Finding a chosen formation energy in one of the crystals of space group Pna2_1

Search over 8 crystals of space group Pna2_1. Target formation energy: -1.262 eV/atom within 0.040 eV/atom. Each candidate is a separate r2SCAN calculation in GPAW. Table of volumes per atom, one per candidate, from earlier calculations:

```
candidate	volume per atom (Å³)
VWC	11.67
WMoC	12.43
LiGaSe2	23.59
LiInSe2	26.45
TiWC	12.50
LiAlSe2	23.42
AlAgO2	12.84
ZnSiN2	10.29
```

Guide for this search: among crystals of space group Pna2_1, those with a larger volume per atom mostly have a lower formation energy. This comes from earlier results. The first candidate is TiWC. Its formation energy comes out as -0.549 eV/atom. That is too high. Next comes a crystal with a larger volume per atom: LiAlSe2, at 23.42 Å³. It gives -1.263 eV/atom. This is the crystal the search was for. The search ends.